This brief records a search for the pressure that brings the minimum direct gap of AuCl3 (P2_1/c) to 1.656 eV, to within 0.002 eV, using TASK as implemented in GPAW. The structures used here are those obtained from an earlier relaxation with r2SCAN+D3(BJ). The admissible settings are limited to 0, 2, 4 and 8 GPa.

A first calculation is made at 0 GPa, with the result 1.662 eV. An extreme setting was used for the first run, and the resulting value exceeded the target. The remaining settings all lie on one side of it. Of these, 2 GPa came next and gave 1.657 eV. This lies within the tolerance, and the search ends here.